**Finding the pressure that gives InAgO2 (R-3m) a set minimum direct gap**

Find, with LDA in FLEUR MaX-R8.1, the pressure that gives InAgO2 (R-3m) a minimum direct gap of 1.34 eV within 0.02 eV. Structures: relaxed with PBEsol before these calculations. Runs are possible only at 0, 5, 10 and 20 GPa.

A first run at 0 GPa yields 0.99 eV.

Since the first run, at an end setting, already gave a value that is too low, only one side is left. Next: 10 GPa, giving 1.19 eV.

A linear estimate puts the target at about 17.5 GPa, so 20 GPa is next and gives 1.33 eV.

The answer is 20 GPa, where the value is 1.33 eV, found in three runs.